Reaching a chosen in-plane stress in ScGe2SbTe5 (P3m1) by adjusting biaxial strain in the (0001) plane

For ScGe2SbTe5 (P3m1), we search for the biaxial strain in the (0001) plane that yields an in-plane stress of −1.054 GPa, allowing a deviation of 0.200 GPa. Each trial is a calculation with LDA in CP2K 2026.2. The calculations, however, can only be carried out at -2, -1, +1 and +2 %, and at no other settings.

A first calculation at −2 % returns −2.020 GPa.

The result up to this point is too low. It is known that more stretching needs more tensile stress, so the setting has to be shifted accordingly, and with −1 % the calculation gives −0.979 GPa.

At −1 % we obtain −0.979 GPa, close enough to −1.054 GPa, so the search is complete after two runs.